For NiPdRh4S8 (F-43m), the question is which pressure yields a mean nearest-neighbour distance of 2.2882 Å within 0.0020 Å. Calculations with PBE, carried out in SIESTA 5.4.2, provide the answer. Calculations are available only at the following settings: 0, 1.5, 3 and 6 GPa.

A first calculation at 0 GPa gives a value of 2.3106 Å. The current value is too high, and the physics offers a clear guide here: pressure usually brings the atoms closer together. Following this, the search turns to 3 GPa, where the value is 2.2885 Å. The value falls within the tolerance, and the search stops here, having used two runs.